I looked for a formation energy of -0.904 eV/atom, within 0.080 eV/atom, among 10 crystals that contain indium. Each candidate was calculated in turn, using PBE in VASP 6.6.1. Here is the mean nearest-neighbour distance of each candidate from earlier calculations.

```
candidate    structure  mean nearest-neighbour distance (Å)
Sr2AlIn2Pb        P3m1                                3.115
Li2ScInI6        Fm-3m                                3.215
YInSi2O7            C2                                1.747
ScAlIn2O4        P-3m1                                2.105
AlIn2Cu3O6        C2/m                                1.920
CrInO3             R3c                                2.022
NaInO           P4/mmm                                2.308
AlGa5In2As8         Cm                                2.505
GaIn2Sb2As        P3m1                                2.696
InFeCo2         P4/mmm                                2.536
```

For crystals that contain indium, earlier results show a clear trend. A larger mean nearest-neighbour distance usually means a higher formation energy. So I picked candidates with that in mind. I started with CrInO3, which gave -1.721 eV/atom. Too low. Next was AlGa5In2As8, with a larger mean nearest-neighbour distance of 2.505 Å. The result was -0.321 eV/atom. A straight line through the two latest results hits the target at a mean nearest-neighbour distance of about 2.304 Å. The best match left is NaInO, at 2.308 Å, and it gave -0.926 eV/atom. That matches -0.904 eV/atom within the tolerance. This is the one. It took three runs.